### Screening crystals of space group Fmmm that contain nitrogen for a given band gap

Which of these 9 crystals of space group Fmmm that contain nitrogen has a band gap of 0.29 eV, within 0.03 eV? We calculate the band gap with PBEsol in Quantum ESPRESSO 7.5, one candidate at a time.

The table below lists the formation energy of each candidate, taken from earlier calculations.

| candidate | formation energy (eV/atom) |
|---|---|
| YSc2AlN4 | -1.6757 |
| TiTaN2O | -1.3500 |
| V2FeCo5N2 | -0.2271 |
| BaCo2CN | -0.1661 |
| TaAlN2O | -0.9935 |
| TaSbN2O | -0.8683 |
| LaTaN2O | -2.0752 |
| YScAl2N4 | -1.4645 |
| Ca2LiMg2B3N6 | -1.0462 |

The search is guided by a trend seen in earlier results for crystals of space group Fmmm that contain nitrogen, where a higher formation energy mostly goes with a smaller band gap. Our first calculation is for Ca2LiMg2B3N6, with a result of 1.96 eV. Too high. We therefore choose BaCo2CN, with a higher formation energy of -0.1661 eV/atom, and obtain 0.00 eV. A straight line through the last two results puts the target at a formation energy of about -0.2963 eV/atom. Of the candidates left, V2FeCo5N2 comes nearest, with -0.2271 eV/atom, and it gives 0.00 eV. To bring the result up, we pick a crystal with a lower formation energy, namely TaSbN2O at -0.8683 eV/atom. The calculation gives 0.29 eV. So this crystal fits the target within the tolerance, and we stop here.